Screening germanium-doped crystals by substitution energy

We searched 9 germanium-doped crystals for a substitution energy of 1.4 eV (tolerance 0.2 eV), calculating one candidate after another with PET-OMat-S in UPET 0.3.1. The table gives the change in volume per atom of each candidate, taken from earlier calculations.

| candidate | crystal structure | defect | change in volume (%) |
|---|---|---|---|
| ScAlO3 | R3c | Ge-doped, cell of 40 atoms | 0.449 |
| Cu2ZnSnSe4 | I-42m | Ge-doped, cell of 32 atoms | −1.404 |
| MgSiO3 | C2/c | Ge-doped, cell of 60 atoms | 0.605 |
| AlIn2N3 | P3m1 | Ge-doped, cell of 36 atoms | 1.144 |
| LaNbO4 | I4_1/a | Ge-doped, cell of 48 atoms | −0.708 |
| Mg2InSbN4 | Pmn2_1 | Ge-doped, cell of 32 atoms | −1.559 |
| Ga3Sb2As | P3m1 | Ge-doped, cell of 24 atoms | −0.287 |
| In3SbAs2 | P3m1 | Ge-doped, cell of 24 atoms | −1.889 |
| In2SbAs | R3m | Ge-doped, cell of 28 atoms | −1.418 |

Among earlier results for germanium-doped crystals, those with a larger change in volume per atom mostly have a higher substitution energy, which guides the choice here.

The search starts with Ge-doped ScAlO3, giving 4.7 eV. The result is above the target, so we moved to Ge-doped Mg2InSbN4, whose change in volume per atom is smaller at −1.559 %. It gives −0.3 eV. A straight line through the last two results puts the target at a change in volume per atom of about −0.876 %. Of those left, Ge-doped LaNbO4 comes nearest (−0.708 %), and it gives 4.5 eV. Linearly, the target should lie at a change in volume per atom of about −1.258 %. The nearest remaining crystal is Ge-doped Cu2ZnSnSe4 (−1.404 %), which gives 0.3 eV. The search ends without a match. Judging by the results so far and the rule that guided the search, the crystal sought should have a change in volume per atom between −1.404 % and −0.708 %, but none of the untried candidates falls within that range. The closest result was that of Ge-doped Cu2ZnSnSe4, at 0.3 eV.